The minimum direct gap of CaF2 (rutile) should come to 6.74 eV, within 0.01 eV. Runs with PBE in FLEUR search for the biaxial strain in the (001) plane that gives it. We can run at 0, +1.2, +2.4 and +3.6 % only.

A first run at +3.6 % yields 6.67 eV. The opening run took the outermost setting and fell short of the target. This leaves a single direction open. Moving to +2.4 % gives 6.71 eV. The linear estimate from the last two runs is about +1.5 %, so the next run is at +1.2 %, the nearest setting: 6.74 eV. This is within tolerance of the target, so the search ends.